**Finding the thickness of a film with (100) faces at which Ca4SbPO (I4mm) has the wanted mean nearest-neighbour distance**

For Ca4SbPO (I4mm), the task is to tune the thickness of a film with (100) faces until the mean nearest-neighbour distance is 2.522 Å, within 0.002 Å. Each setting is calculated with PBEsol in VASP 6.6.1. The setup allows runs at 4.5, 6.8, 9.1 and 11.3 Å only, and nothing in between.

Our first calculation was done at 9.1 Å. It gives 2.527 Å. The value is above the target. With only one point we cannot yet see the direction, so the next run was at 6.8 Å, giving 2.523 Å. This lies close enough to the target value of 2.522 Å, so no further runs are needed.